### Search over thickness of a film with (10-10) faces for a target minimum direct gap of InSb (wurtzite)

I wanted to know at which thickness of a film with (10-10) faces the minimum direct gap of InSb (wurtzite) reaches 0.40 eV, within 0.05 eV. I answered this with calculations using WC in GPAW 26.7.0. Before the calculations, the crystal structures had been relaxed with PBEsol. My runs can be set up at 4, 8, 11.9 and 15.9 Å and nowhere else.

My first run was at 11.9 Å, and the result is 0.62 eV. Since the result is too high and one run cannot show the direction, I ran a second calculation at 4 Å. The result is 1.51 eV. The last step went the wrong way, so I ran 15.9 Å, on the other side. It gives 0.43 eV. This is within the tolerance, so I ended the search here.